## Screening crystals of space group Cm by minimum direct gap

Candidates: 11 crystals of space group Cm. Target minimum direct gap: 1.498 eV, within 0.080 eV. Method: LDA in GPAW 26.7.0, one candidate at a time. Structure relaxation used a different method: PBE. The table below gives the known mean atomic mass of each candidate.

| candidate | mean atomic mass (u) |
|---|---|
| TaNbS5 | 62 |
| Ga4B3P7 | 38 |
| Ge2SnS3 | 60 |
| Sc2Ga3InN6 | 41 |
| TaNbO5 | 51 |
| GaInP2 | 62 |
| Al2GaInO6 | 33 |
| Ge4SN4O | 39 |
| AlGa2InO6 | 38 |
| Sc2In3BN6 | 44 |
| Sc3AlO6 | 26 |

Earlier results cover crystals of space group Cm. In these, the minimum direct gap is mostly smaller where the mean atomic mass is higher. The search uses this as a guide. The first candidate is Sc2Ga3InN6. Its minimum direct gap comes out at 1.250 eV. The result falls short of the target. So the search moves to a lower mean atomic mass, picking AlGa2InO6 (38 u). The result is 1.541 eV. This is the crystal sought. The search ends after two runs.